Selecting a crystal by volume per atom among crystals of space group Cm

PET-MAD-S 1.6+D3(BJ) calculations in UPET are run one candidate at a time to find which of 12 crystals of space group Cm has a volume per atom of 28.1 Å³, within 0.8 Å³. The mean atomic mass of each candidate is already known and is listed below.

| candidate | mean atomic mass (u) |
|---|---|
| GaIn5Se6 | 93.1 |
| Al2BAsN4 | 24.5 |
| ScB7N8 | 14.5 |
| GaIn4Sb4P | 104.7 |
| Al2Ga3AsP4 | 46.2 |
| Sc3Al2InN6 | 32.3 |
| GaB5PN5 | 18.7 |
| HfTi2Si3C6 | 35.9 |
| ZrHf3Se7S | 101.0 |
| Ca2Mg4Bi3As | 87.9 |
| AlGa2In3N6 | 49.6 |
| Bi3SbTe3S3 | 122.8 |

The choice is guided by earlier results for crystals of space group Cm: those with a higher mean atomic mass mostly have a larger volume per atom.

The first candidate is AlGa2In3N6, with a volume per atom of 13.1 Å³.

Since the result is too low, Bi3SbTe3S3 is chosen for its higher mean atomic mass (122.8 u). It gives 30.1 Å³.

Drawing a straight line through the last two results points to a mean atomic mass of about 114.2 u. GaIn4Sb4P, with 104.7 u, is nearest among those left and gives 31.2 Å³.

Against the rule of thumb, GaIn4Sb4P lies further from the target, which shows that mean atomic mass alone does not decide. The search continues. Since the result is too high, Ca2Mg4Bi3As is chosen for its lower mean atomic mass (87.9 u). It gives 27.8 Å³.

With the target of 28.1 Å³ met within the tolerance, this crystal is the one that was looked for.